## On the biaxial strain in the (001) plane required for a prescribed electronic permittivity of GeSiC2 (P-4m2)

This study seeks the biaxial strain in the (001) plane that brings the electronic permittivity of GeSiC2 (P-4m2) to 7.47, within 0.01, by means of PBE calculations with VASP 6.6.1. In the present work, only the settings -2.25, -1.5, -0.75 and 0 % were accessible to calculation.

A first calculation is made at 0 %, giving 7.57.

A result that is too high at the outermost setting leaves only one direction open. The subsequent run therefore used -1.5 %, for which the value was 7.47. This falls within the tolerance, and the search is accordingly concluded.